Selecting from crystals that contain barium by band gap

Of 12 crystals that contain barium, one was sought with a band gap of 0.9 eV, within 0.2 eV. The band gap was calculated candidate by candidate, using rev-vdW-DF2 in CP2K 2026.2. The calculations started from structures already relaxed with PBEsol. Before the runs, the mean atomic mass of all candidates was available, as follows.

```
candidate              mean atomic mass (u)
Ba3NbGa3Si2O14 (P321)                    43
BaHfAl2O6 (P4/mmm)                       47
Ba3In2O6 (I4/mmm)                        67
Ba3ZrTi2O9 (P4mm)                        50
Ba2ZrTiO6 (Amm2)                         51
BaMg2F6 (P-3m1)                          33
BaO (rock salt)                          77
BaCaTi2O6 (P4/mmm)                       37
Ba2ZnWO6 (Fm-3m)                         62
Ba2TiPbO6 (P4/mmm)                       63
Ba2ScCu3O7 (Pmmm)                        48
BaCa2F6 (P-3m1)                          37
```

Earlier results for crystals that contain barium showed that those with a higher mean atomic mass mostly had a smaller band gap. This guided the choice of candidates.

1. The search began with BaCa2F6. Result: 6.5 eV.
2. Result too high. Moved to a higher mean atomic mass with Ba3In2O6 (67 u): 0.9 eV.

Its result lay within the tolerance, so this was the crystal looked for. The search ended after two runs.